Screening of crystals that contain potassium for a given band gap

We looked for a band gap of 3.58 eV, within 0.10 eV, among 12 crystals that contain potassium. One candidate at a time was calculated with WC in GPAW 26.7.0. Structural relaxation was carried out earlier with a separate method, r2SCAN.

The following table lists the mean atomic mass, which is known for every candidate.

```
candidate         structure  mean atomic mass (u)
KTaO3      cubic perovskite                  53.6
K2PdCl4              P4/mmm                  46.6
K2TaNbO6                 Cm                  44.8
K2WCl6                Fm-3m                  52.7
K2PbP3                 R-3m                  63.1
KLaZrSnO6               I-4                  48.4
K2WBr3Cl3              Fmm2                  67.6
K2CdCl4              I4/mmm                  47.5
KScSn2O6               Amm2                  41.7
KTeCN                  Pbcm                  48.2
K2SnI6                Fm-3m                 106.5
KBrO3                   R3m                  33.4
```

In earlier results for crystals that contain potassium, crystals whose mean atomic mass is higher mostly have a smaller band gap. We rely on this trend when selecting candidates. For the first candidate, K2WCl6, the band gap came out as 0.00 eV. Since the value was below the target, we chose a crystal with a lower mean atomic mass. The choice was KBrO3, at 33.4 u, which gave 3.64 eV. It is therefore the crystal that was looked for. The search required two runs.